The aim here is to identify, among 11 crystals of the CdI2 type, a crystal whose shear modulus equals 13.68 GPa within 0.70 GPa. Candidates are calculated one after another with LDA in CP2K 2026.2. The table below lists the volume per atom of each candidate, taken from earlier calculations.

```
candidate  volume per atom (Å³)
Al2Co                     12.83
TiSe2                     20.10
GeSe2                     21.61
ZrTe2                     28.53
VBr2                      23.47
ZrS2                      20.91
VI2                       29.86
VSe2                      18.49
ZrSe2                     23.71
SnS2                      21.41
SnSe2                     24.69
```

In earlier results for crystals of the CdI2 type, the volume per atom and the shear modulus mostly move in opposite directions, those with a larger volume per atom having a lower shear modulus. This serves as a guide to the choice.

The first calculation, for SnS2, gives a shear modulus of 26.27 GPa. Since the value exceeds the target, the next candidate should have a larger volume per atom. The choice falls on SnSe2 (24.69 Å³), which gives 20.62 GPa. On a linear estimate, the target should be met at a volume per atom near 28.72 Å³. ZrTe2, with a volume per atom of 28.53 Å³, is the nearest of the remaining crystals and gives 24.02 GPa. The result for ZrTe2 has moved away from the target, contrary to the rule of thumb, which indicates that the volume per atom is not the only factor involved. The search nonetheless continues. Since the value exceeds the target, the next candidate should have a larger volume per atom. The choice falls on VI2 (29.86 Å³), which gives 14.11 GPa. This crystal is therefore the one sought, and the search ends.